This study searches among 13 crystals of three elements for one with a transverse speed of sound of 2.12 km/s, to within 0.08 km/s, calculating candidates one by one with PET-OMat-S in UPET. For each candidate, the volume per atom has been computed before. The following table lists these values.

```
candidate,structure,volume per atom (Å³)
CoNiW2,Pmmm,13.27
MnFe2Co,P3m1,10.31
Ga5Sb4P,R3m,28.14
Ni3SO6,R3,9.38
WMo3N4,C2/m,10.08
MgZnTe2,P-4m2,32.05
Pd2SiGe,Pmc2_1,15.87
Hf2VC3,Immm,11.40
Zr4Pt7Ge6,Im-3m,17.27
Y2NiSi3,P-6m2,18.50
TiNbSi,P-62m,16.00
Ti2MnFe,P4/mmm,13.07
FeCoPd,Imm2,11.97
```

Among crystals of three elements, a larger volume per atom has mostly gone together with a lower transverse speed of sound in earlier results, and the search uses this as a guide.

We begin with MgZnTe2, for which the calculation gives 1.91 km/s. As the result falls short of the target, we turn to a crystal with a smaller volume per atom, namely Y2NiSi3 (18.50 Å³), which yields 3.04 km/s. Joining the last two results with a straight line points to a volume per atom of about 29.53 Å³. Among those still untried, Ga5Sb4P (28.14 Å³) is nearest, and its result is 2.40 km/s. The closest that any computed crystal came was 1.91 km/s, for MgZnTe2. The earlier results and the search rule suggest that a crystal meeting the target of 2.12 km/s would have a volume per atom between 28.14 Å³ and 32.05 Å³. As no untried candidate lies between these two values, the search ends at this point with no crystal found.